## Control of minimum direct gap in YF3 (Pnma) by biaxial strain in the (001) plane

We determine, with HSE06@PBE calculations in GPAW 26.7.0, the biaxial strain in the (001) plane that brings the minimum direct gap of YF3 (Pnma) to 9.997 eV within 0.004 eV. Structural relaxation was done separately, with PBE, before these calculations. The available settings are limited to 0, +1.5, +3 and +4.5 %.

The first run, at 0 %, gives 10.029 eV. The value from the first run, at the end of the range, is too high. The search therefore continues on the one remaining side with +3 %, which yields 9.980 eV. From a linear estimate through the last two points, the target lies at about +2.0 %. The run at the nearest available setting, +1.5 %, gives 9.998 eV. The target value 9.997 eV is reached within the tolerance, which ends the search.

Each run described above appears in the table below, in the order in which it was made.

```
strain (%)	minimum direct gap (eV)
0	10.029
3	9.980
1.5	9.998
```